The question here is the biaxial strain in the (100) plane at which the band gap of SiGeN2O (P2_1) comes to 3.87 eV, within 0.02 eV. It is answered by calculations with PBEsol in VASP 6.6.1. Calculations can be done at -1, 0, +1 and +2 % and at no other setting.

The search begins at 0 %, with a result of 3.80 eV. The result falls short of the target, and a single run gives no direction. A second run at +1 % yields 3.67 eV. A straight line through the two latest results crosses the target near -0.5 %. The closest available setting is -1 %, and it yields 3.88 eV. The result lies close enough to 3.87 eV, so the search stops after three runs.